### Finding a suitable volume per atom among crystals of three elements

This example shows how to search 9 crystals of three elements for a volume per atom of 21.301 Å³, to within 0.400 Å³, by calculating the volume per atom of one candidate at a time with PBEsol in VASP 6.6.1.

We can make use of the mean atomic mass, which is known for every candidate and given in this table.

\begin{tabular}{lrr}
\hline
candidate & structure & mean atomic mass (u) \\
\hline
TiPd2Sn & Heusler & 94.85 \\
TaSi4Ge5 & Cm & 65.64 \\
Li3AgF4 & Im-3m & 25.59 \\
YTaO4 & Cmc2\_1 & 55.64 \\
CoNi2W & Pmmm & 90.04 \\
TaNbC2 & Pmm2 & 74.47 \\
Sn2SO5 & C2/m & 43.68 \\
ZrPtSn & half-Heusler & 135.00 \\
Mg2HgO3 & P-3m1 & 49.53 \\
\hline
\end{tabular}

We can use earlier results for crystals of three elements here: those with a higher mean atomic mass mostly have a larger volume per atom, so this guides the choice.

The search starts with CoNi2W, for which we obtain 11.590 Å³. Too low. Following the rule of thumb, we move to a higher mean atomic mass and try ZrPtSn (135.00 u), which gives 21.201 Å³. That is within the tolerance. ZrPtSn has the required value, 21.201 Å³, found in two runs.